Which biaxial strain in the (001) plane gives Al2InN3 (Cmc2_1) a band gap of 1.79 eV? We accept results within 0.02 eV. The calculations use the unnamed code with PBE. We can only run the calculation at -1.5, 0, +1.5 and +3 %. No other settings are available.

The first setting is −1.5 %. It gives 2.27 eV. The first run already sat at an end of the range and came out too high. So the search can only move in one direction. We try +1.5 % next. It gives 1.97 eV. We draw a straight line through the last two results. It meets the target near +3.3 %. We run at +3 %, the closest setting, and get 1.78 eV. The value matches 1.79 eV within the tolerance, and no further run is needed.